Problem: at which share of Sn replaced by Hf does the formation energy of SiSn3O8 (R-3) reach -2.35 eV/atom, to within 0.09 eV/atom? This is answered by calculations with PBE in VASP. The runs are restricted to 0, 33.3, 66.7 and 100 %, and no other settings are available.

A first calculation at 100 % yields -3.13 eV/atom.

Since the first run was already at an end of the range and came out too low, all remaining settings lie on one side. 66.7 % is next and gives -2.65 eV/atom.

Linearly, the target would lie at about 46 %. The closest setting available is 33.3 %. It gives -2.18 eV/atom.

The search ends without a match. Settings 33.3 % and 66.7 % sit next to each other and bracket -2.35 eV/atom, but both miss the tolerance. Of the two, 33.3 % comes closest with -2.18 eV/atom. Interpolating linearly gives an estimate of about 45 % for the target.